The question considered here is which biaxial strain in the (001) plane gives FeCo (CsCl type) a mean nearest-neighbour distance of 2.450 Å, to within 0.001 Å. It is answered with EAM calculations carried out in LAMMPS 22 Jul 2025. The set of settings at which calculations were possible is limited to -3, -2, -1 and 0 %.

A first run is made at 0 %, giving 2.454 Å. The value obtained so far is too high. Since stretching a crystal usually moves its atoms apart, the next run uses -1 %, which gives 2.450 Å. The result is therefore within the tolerance, and the search concludes.